Locating a target formation energy among crystals that contain tungsten

Among 10 crystals that contain tungsten, one with a formation energy of -0.400 eV/atom to within 0.030 eV/atom is sought. Each candidate in turn is calculated with SevenNet-0+D3(BJ) in SevenNet.

For all candidates, the mean atomic mass is known beforehand. It is listed below.

| candidate | structure | mean atomic mass (u) |
|---|---|---|
| W2Mo2TeSe7 | P3m1 | 103.3 |
| BaCaW2S8 | I-4 | 66.8 |
| WMoTe4 | Cm | 131.7 |
| W2Mo2Se3S5 | Cm | 79.7 |
| WMoSe4 | Amm2 | 99.3 |
| W4Te3Se5 | P3m1 | 126.1 |
| WMo3S8 | Pmm2 | 60.7 |
| W2SeS3 | Pmc2_1 | 90.5 |
| WSe2 | P6_3/mmc | 113.9 |
| WTeSe | R3m | 130.1 |

The choice of candidates rests on earlier results for crystals that contain tungsten: in these, a higher mean atomic mass usually comes with a higher formation energy.

For W4Te3Se5, the first candidate, the calculated formation energy is -0.439 eV/atom. This is too low, so a crystal with a higher mean atomic mass comes next: WTeSe, with a mean atomic mass of 130.1 u. It gives -0.379 eV/atom. The value of -0.379 eV/atom for WTeSe meets the target, and the search ends after two runs.